Screening crystals of space group Cm that contain sulfur for a target maximum zone-centre phonon frequency without LO shift

Which of 13 crystals of space group Cm that contain sulfur has a maximum zone-centre phonon frequency without LO shift of 461.0 cm⁻¹, within 8.0 cm⁻¹? The maximum zone-centre phonon frequency without LO shift is calculated for one candidate at a time with PET-OMat-S+D3(BJ) in UPET. Previous calculations give the following mean nearest-neighbour distances for the candidates.

```
candidate    mean nearest-neighbour distance (Å)
Pt2Sn2SeS7                                  2.46
Sn4Se3S5                                    2.62
Sn3SeS5                                     2.59
Al3Se2S                                     2.38
Hf2SnSe3S3                                  2.59
W5Se4S6                                     2.44
In8Te2Se3S3                                 2.64
Al4Se3S                                     2.40
Mo3TeSeS4                                   2.44
Zr2Hf3SeS9                                  2.55
MnCdS2                                      2.43
ZrHf3SeS7                                   2.55
ZnCd6Te6S                                   2.69
```

Among crystals of space group Cm that contain sulfur, a larger mean nearest-neighbour distance has in earlier results mostly gone together with a lower maximum zone-centre phonon frequency without LO shift. The search makes use of this tendency. The search starts with W5Se4S6, and the result is 415.2 cm⁻¹. The value lies below the target. Moving to a smaller mean nearest-neighbour distance, the next choice is Al3Se2S (mean nearest-neighbour distance: 2.38 Å), with the result 469.3 cm⁻¹. Drawing a straight line through the last two points gives a mean nearest-neighbour distance of approximately 2.39 Å. Among the candidates not yet calculated, Al4Se3S (2.40 Å) is nearest, and it gives 464.0 cm⁻¹. With this result inside the tolerance, the crystal is identified and the search stops.